For BiSb3Se6 (R3m), we need the shear strain between [1-100] and [0001] at which its mean nearest-neighbour distance comes to 2.8474 Å within 0.0005 Å. We find it with PBE+D3(BJ) runs in VASP 6.6.1. The available settings are 0, +0.75, +1.5 and +2.25 %, and runs are limited to these.

The first run, at 0 %, gives 2.8504 Å. Starting from an extreme setting left just one direction open once the first value proved too high. Next in line is +1.5 %, which yields 2.8442 Å. Linearly, the last two runs point to about +0.73 %. Running at +0.75 %, the nearest available, yields 2.8475 Å. That is close enough to the target of 2.8474 Å, and the search stops here.